### Tuning the mean nearest-neighbour distance of SrMg2CO (P3m1) by means of the biaxial strain in the (10-10) plane

At what biaxial strain in the (10-10) plane does the mean nearest-neighbour distance of SrMg2CO (P3m1) reach 2.305 Å, to within 0.001 Å? This is answered with a series of PBEsol calculations in VASP. Calculations can be carried out only at -2.4, -1.6, -0.8 and 0 %, so any answer is restricted to these settings.

We start at 0 %, which gives 2.316 Å. At this point the result is too high. It is known that stretching a crystal usually moves its atoms apart, so the search moves to −0.8 %, obtaining 2.306 Å. This meets the target of 2.305 Å within the tolerance, which concludes the search.